### Screening of crystals that contain tellurium for a chosen volume per atom

I searched 8 crystals that contain tellurium for a volume per atom of 30.73 Å³ within 0.70 Å³. The volume per atom of each candidate was computed individually with r2SCAN in GPAW. The following table gives the known mean atomic mass for every candidate.

```
candidate  structure  mean atomic mass (u)
Mg4TeSeS2         Cm                 45.99
Sc2TeO2       I4/mmm                 49.90
NbTe4         P4/mcc                120.66
GaInTe2       I4/mcm                109.94
Zn5TeC2        P-62m                 59.82
Zn2TeS            Cm                 72.60
Ge2Bi2Te5         Cm                133.47
MgCdTe2         P3m1                 97.98
```

For crystals that contain tellurium, earlier results indicate that the volume per atom is mostly larger where the mean atomic mass is higher. I chose the candidates accordingly. I began with Zn2TeS, which gave 23.64 Å³. As the result was below the target, the next candidate needed a higher mean atomic mass. GaInTe2, with 109.94 u, gave 30.65 Å³. With this result inside the tolerance, this crystal is the one sought, found after two runs.